**Screening crystals of four elements for one particular Debye temperature**

The task is to find, among 10 crystals of four elements, one with a Debye temperature of 222.6 K, give or take 20.0 K. Each candidate is calculated in turn with MACE-MPA-0+D3(BJ) in MACE 0.3.16. Each candidate comes with a known mean atomic mass:

```
candidate,mean atomic mass (u)
KNaTa2O6 (R3),52
Mg2SiGeO6 (R3),25
Mg2Zn5CdO8 (Pm),38
MgBeCd2Te4 (Cm),96
Al3Ga5In2N10 (Pm),40
Al5Ga3In2N10 (Pm),36
HfIn2GeO7 (Cm),54
YSc2In2N5 (R-3m),48
ZrGe2SnO6 (R3m),45
Sr2HfPbO6 (Fm-3m),66
```

Among crystals of four elements, a higher mean atomic mass usually goes with a lower Debye temperature. The search uses this as a guide.

We start with Al3Ga5In2N10. The calculation gives 658.9 K.

This is above the target. A candidate with a higher mean atomic mass should help, and MgBeCd2Te4 has one, at 96 u. Its result is 173.2 K.

That is too low, so the next candidate should have a lower mean atomic mass. The choice is Sr2HfPbO6, whose mean atomic mass is 66 u. It gives 436.1 K.

The search ends here without a match. Judging by the results so far and the rule that guided the search, the wanted crystal should have a mean atomic mass between 66 u and 96 u. None of the untried candidates falls in that range. The closest result came from MgBeCd2Te4, with 173.2 K.